### Searching among crystals of three elements for a given transverse speed of sound

Among 9 crystals of three elements, we look for one whose transverse speed of sound comes to 2.21 km/s, allowing 0.04 km/s. The transverse speed of sound is obtained with CHGNet 0.3.0 in the chgnet package, candidate by candidate.

Each candidate has a mean nearest-neighbour distance known from earlier calculations. These values appear in the following table.

\begin{tabular}{lr}
\hline
candidate & mean nearest-neighbour distance (Å) \\
\hline
HfVO4 (Pmn2\_1) & 1.94 \\
ZnCdO2 (Cm) & 2.07 \\
MgRh2O4 (spinel) & 2.05 \\
Mn3SO6 (R-3) & 1.86 \\
CsGeBr3 (cubic perovskite) & 3.03 \\
ZrGeO4 (P2/c) & 1.94 \\
HfWO5 (Pmma) & 1.94 \\
GaInN2 (Pmn2\_1) & 2.01 \\
WSn3O8 (P2) & 2.02 \\
\hline
\end{tabular}

For crystals of three elements, earlier results link a larger mean nearest-neighbour distance to a lower transverse speed of sound in most cases. The choice of the next candidate follows this rule.

1. The search starts with ZrGeO4. Its transverse speed of sound is 3.24 km/s.
2. Being too high, the value points to a larger mean nearest-neighbour distance. Accordingly, ZnCdO2 (2.07 Å) is calculated next, giving 2.04 km/s.
3. The linear estimate from the last two results is a mean nearest-neighbour distance of about 2.05 Å. Closest to this among those left is MgRh2O4 at 2.05 Å, giving 2.20 km/s.

Since this falls within the tolerance, the search is complete and this crystal is the answer.